Question: which of the 12 crystals of space group R3m that contain tin reaches a longitudinal speed of sound of 2.36 km/s, within 0.10 km/s? It is answered by calculating one candidate at a time with PET-OMat-S in UPET. The table gives the known mean atomic mass of the candidates:

| candidate | mean atomic mass (u) |
|---|---|
| Ge5Sn2C | 76.57 |
| GeSnTeSe | 99.48 |
| CdSnSb2 | 118.66 |
| Zn4SnS5 | 54.05 |
| Ge7Sn3 | 86.45 |
| Cu3Pd3Sn2 | 93.41 |
| Si7Sn3 | 55.27 |
| CsRb3Au7Sn2 | 154.27 |
| Cs3RbAu7Sn2 | 161.57 |
| Si9Sn | 37.15 |
| Ge4SnTe4S | 95.17 |
| Hf2GeSn | 137.08 |

For crystals of space group R3m that contain tin, earlier results suggest that a higher mean atomic mass mostly comes with a lower longitudinal speed of sound. The candidates are picked with this in mind.

1. The first candidate is Hf2GeSn, with a longitudinal speed of sound of 3.30 km/s.
2. Too high. Next is Cs3RbAu7Sn2, chosen for its higher mean atomic mass of 161.57 u, and it gives 2.39 km/s.

This is the crystal that was looked for, so the search ends here.